From a set of 16 crystals of space group Pm-3n, a crystal with a density of 10.4 g/cm³ is sought, with a tolerance of 0.3 g/cm³. The density is computed for one candidate at a time using PBE in VASP.

Each candidate is listed below together with its mean atomic mass, which is already known.

```
candidate  mean atomic mass (u)
VAs3                      68.93
ScSi3                     32.30
Mo3Se                     91.71
Cd                       112.41
Te                       127.60
LiS3                      25.78
Zr3H                      68.67
Si3Sn                     50.74
CsBe3S3                   36.59
Ti3Pt                     84.67
HfC3                      53.63
Hg                       200.59
Co                        58.93
Sn3C                      92.04
K                         39.10
GaN                       41.87
```

The selection of candidates is guided by earlier results for crystals of space group Pm-3n, in which a higher mean atomic mass mostly goes with a higher density. Ti3Pt is taken as the first candidate. The calculated density is 8.9 g/cm³. The value lies below the target. The search therefore moves to Cd, whose mean atomic mass of 112.41 u is higher, and obtains 8.0 g/cm³. Contrary to expectation, the result for Cd is further from the target. The mean atomic mass alone does not account for the behaviour, and the search continues. Since the result falls short of the target, the next candidate should have a higher mean atomic mass. Te, at 127.60 u, is selected and yields 7.3 g/cm³. The calculation for Te moves the result away from the target. Since this contradicts the rule of thumb, the mean atomic mass cannot be the only relevant factor. The search proceeds with the remaining candidates. Being below the target, this result points to a crystal with a higher mean atomic mass. Hg, whose mean atomic mass is 200.59 u, gives 10.5 g/cm³. With this result the search is complete after four runs. The crystal matches 10.4 g/cm³ within the tolerance.